Which biaxial strain in the (0001) plane gives the target in-plane stress for Ba2TiVS6 (P-3m1)

I wanted to find the biaxial strain in the (0001) plane at which Ba2TiVS6 (P-3m1) had an in-plane stress of 1.0 GPa, to within 0.1 GPa, and ran SevenNet-0 calculations in SevenNet to find it. Only the settings -2, -1, +1 and +2 % were available for runs, so I could not check anything in between.

The first run, at +1 %, gave 0.8 GPa.

Since more stretching needs more tensile stress and the current value was too low, the next run went to +2 %. That run gave 1.4 GPa.

I stopped once it was clear that no setting would work. +1 % and +2 % are neighbours, and their results enclosed 1.0 GPa, but neither came within the tolerance. A straight line through the two results crosses the target at about +1.3 %. The closest actual result was 0.8 GPa, for +1 %.